## Search over share of In replaced by Pb for a target lattice parameter a of InN (wurtzite)

It is to be determined at which share of In replaced by Pb the lattice parameter a of InN (wurtzite) is 3.6277 Å, with a tolerance of 0.0040 Å. PET-OMat-S calculations in UPET are used for this. Calculations can be carried out only at the following settings: 0, 5.56, 12.5 and 25 %.

A first run was made at 25 %, giving 3.6357 Å. The first run was made at an end of the available range, and the value obtained was too high. Only settings on one side therefore remain, and 5.56 % is used next. A value of 3.5907 Å is obtained. Since the target falls between the values at 5.56 % and 25 %, a run at 12.5 %, between the two, was made and gave 3.6139 Å. The search is concluded without a suitable setting being found. The target, 3.6277 Å, falls between the results for 12.5 % and 25 %, but both lie outside the tolerance. The best result is 3.6357 Å, obtained with 25 %, and the target would be reached at about 20.4 % by linear interpolation.